## Solution: choosing among germanium-doped crystals by maximum gap near the Fermi level

Out of 12 germanium-doped crystals, we want the one with a maximum gap near the Fermi level of 0.652 eV, within 0.070 eV. Calculations use PBEsol in VASP 6.6.1 and treat one candidate at a time.

From earlier calculations we have the following values of distance to the site's neighbours for the candidates.

| candidate | crystal structure | defect | mean distance to neighbours (Å) |
|---|---|---|---|
| Na2CdSiO4 | C222_1 | Ge-doped, cell of 32 atoms | 1.7681 |
| Na3AsS4 | I-43m | Ge-doped, cell of 32 atoms | 2.2264 |
| AlIn2AsP2 | I-4m2 | Ge-doped, cell of 30 atoms | 2.5762 |
| ZnAg2SnS4 | I-4 | Ge-doped, cell of 32 atoms | 2.2538 |
| NbFeSb | half-Heusler | Ge-doped, cell of 24 atoms | 2.5092 |
| LaBiO3 | R3c | Ge-doped, cell of 30 atoms | 2.2088 |
| B3AsP2 | Pmm2 | Ge-doped, cell of 24 atoms | 2.2723 |
| TaVO5 | P4/nmm | Ge-doped, cell of 28 atoms | 1.7439 |
| AlGa2SbAs2 | Pmn2_1 | Ge-doped, cell of 24 atoms | 2.4695 |
| Hf3Si3N8 | C2 | Ge-doped, cell of 28 atoms | 1.9375 |
| AlInAsP | R3m | Ge-doped, +3% biaxial strain in the (0001) plane, cell of 28 atoms | 2.5563 |
| SnC3O8 | C2 | Ge-doped, cell of 24 atoms | 1.7532 |

For germanium-doped crystals, earlier results suggest a simple rule: a larger distance to the site's neighbours usually means a smaller maximum gap near the Fermi level. We let this rule steer the search. The first candidate is Ge-doped Hf3Si3N8, and its maximum gap near the Fermi level comes out as 1.735 eV. The value exceeds the target. Next is Ge-doped B3AsP2, with a larger distance to the site's neighbours, namely 2.2723 Å. The calculation gives 0.673 eV. That makes it the crystal we set out to find.